The search looks among 10 films with (11-20) faces for one with an electron affinity of 3.853 eV, within 0.050 eV. Candidates are calculated one by one with PBEsol+D3(BJ) in SIESTA. The crystal structures were relaxed beforehand with r2SCAN. Earlier calculations give the band gap for every candidate, as listed below.

| candidate | crystal structure | film | band gap (eV) |
|---|---|---|---|
| KIO3(11-20) | R3m | 12.3 Å | 2.925 |
| AlIn2P2N(11-20) | P3m1 | 3.8 Å | 1.916 |
| Ge(11-20) | P6_3/mmc | 6.0 Å, H-capped | 2.129 |
| GaInS3(11-20) | R3c | 9.5 Å | 1.081 |
| Cd4HgS5(11-20) | R3m | 4.1 Å | 2.151 |
| Al3GaP2N2(11-20) | P3m1 | 8.7 Å | 1.000 |
| In5Sb2AsP2(11-20) | R3m | 8.7 Å | 0.970 |
| InCdSbS(11-20) | R3m | 6.6 Å | 1.208 |
| ZnSiO3(11-20) | R3m | 11.0 Å | 2.848 |
| MgSiO3(11-20) | R3c | 9.7 Å | 3.542 |

The choice among films with (11-20) faces is guided by earlier results. Within films with (11-20) faces, a larger band gap mostly comes with a smaller electron affinity.

First, KIO3(11-20) is calculated: 3.044 eV. With the value too low, the next candidate is AlIn2P2N(11-20), with a smaller band gap (1.916 eV). It yields 3.561 eV. Linear estimation places the target at a band gap near 1.346 eV. Among the candidates left, InCdSbS(11-20) lies nearest, at 1.208 eV, and its result is 3.847 eV. The crystal matches the target of 3.853 eV. The search ends after three runs.